Calculations with r2SCAN in GPAW are used to find the pressure for which BaSrCd4As4 (P-3m1) attains a minimum direct gap of 0.676 eV, to within 0.005 eV. The settings considered here are restricted to 0, 0.5, 1 and 2 GPa.

At 0 GPa, a value of 0.623 eV is obtained. The first calculation used the setting at one end of the range and gave a value below the target. The search was accordingly restricted to the remaining side, where 0.5 GPa yielded 0.651 eV. A straight line through the last two runs reaches the target at about 0.95 GPa. The nearest available setting, 1 GPa, gives 0.678 eV. With this value, the target of 0.676 eV is met within the tolerance, so the search was ended after three runs.